**Search for the biaxial strain in the (0001) plane that gives Al2O3 (R-3c) a target volume per atom**

At which biaxial strain in the (0001) plane does Al2O3 (R-3c) have a volume per atom of 8.292 Å³? A deviation of up to 0.030 Å³ is accepted. The search uses PBEsol calculations run in SIESTA. Only the settings -3, -2, -1 and 0 % are available for runs.

The search starts at -2 %. The result is 8.361 Å³. The last result was too high. It follows from physics that stretching a crystal usually gives it more volume. The search accordingly proceeds to -3 %. The run gives 8.234 Å³. The search ends without a match. The target, 8.292 Å³, falls between the results for -3 % and -2 %. These two settings are adjacent. Neither lies within the tolerance. The best result is 8.234 Å³, obtained with -3 %. Interpolating linearly gives about -2.5 %.